In this exercise we ask at which biaxial strain in the (010) plane the volume per atom of CaH2 (Pnma) reaches 11.526 Å³, within 0.030 Å³. We answer the question with PBE calculations in the unnamed plane-wave code. Keep in mind that runs are available only at -2.4, -1.6, -0.8 and 0 %, so the answer has to be one of these values.

We begin with a run at -2.4 %, which gives 11.480 Å³. Our current result is too low, and we know that stretching a crystal usually gives it more volume. This tells us which side of the range to search, and the next run, with -0.8 %, gives 11.745 Å³. The target now lies between the results at -2.4 % and -0.8 %, so we try -1.6 %, which lies between them. It gives 11.610 Å³. The search ends without a match. The neighbouring settings -2.4 % and -1.6 % give results on either side of the target of 11.526 Å³, but neither falls within the tolerance. The closer of the two is -2.4 %, with 11.480 Å³, and a straight line between the two results would reach the target at about -2.12 %.